Search among crystals of space group Imm2 for a crystal with a set formation energy

The question addressed is which of 9 crystals of space group Imm2 has a formation energy of -0.43 eV/atom, within 0.05 eV/atom. The formation energy is calculated one candidate at a time with revPBE in SIESTA 5.4.2.

Below, the candidates are listed together with their volume per atom, known from earlier calculations.

```
candidate  volume per atom (Å³)
GaIn2As2P                  27.6
TaNbN2                     11.1
Al3As2P                    23.2
Ge3TeSeS                   25.5
ZrHfNbN3                   11.8
SiGe                       22.7
SiSn                       28.5
AlGa2AsP2                  22.5
GaIn2As2N                  23.4
```

The selection is guided by a trend seen in earlier results for crystals of space group Imm2: where the volume per atom is larger, the formation energy is mostly higher as well. A first calculation was made for SiGe, giving 0.03 eV/atom. The last result lies above the target, which points to a crystal with a smaller volume per atom. ZrHfNbN3, at 11.8 Å³, produces -1.54 eV/atom. To bring the result up, a candidate with a larger volume per atom is needed. The next calculation is for AlGa2AsP2, with a volume per atom of 22.5 Å³, and gives -0.46 eV/atom. This crystal is therefore taken to be the one sought, and the search is concluded after three runs.